**Finding the pressure that gives AlInSe3 (R-3c) its target minimum direct gap**

This part of the work searches over pressure for AlInSe3 (R-3c) until its minimum direct gap matches 1.1 eV to within 0.1 eV, using mBJ calculations in VASP. The crystal structures were relaxed beforehand with PBE. Runs are only possible at 0, 2, 4, 6 and 8 GPa.

Starting from 0 GPa, we get 0.4 eV. A value that is too low from the very end of the range narrows things down to one side. Our next run therefore used 4 GPa, and it returned 0.8 eV. The last step helped but did not reach the target, so we continued to 6 GPa. The result is 0.9 eV. Drawing a straight line through the last two results puts the target near 10.0 GPa. We ran the closest available setting, 8 GPa, and got 1.1 eV. This meets the target of 1.1 eV within the tolerance, and the search is finished.

Below is the complete list of runs, kept in the order they were made.

```
pressure (GPa)  minimum direct gap (eV)
0                                   0.4
4                                   0.8
6                                   0.9
8                                   1.1
```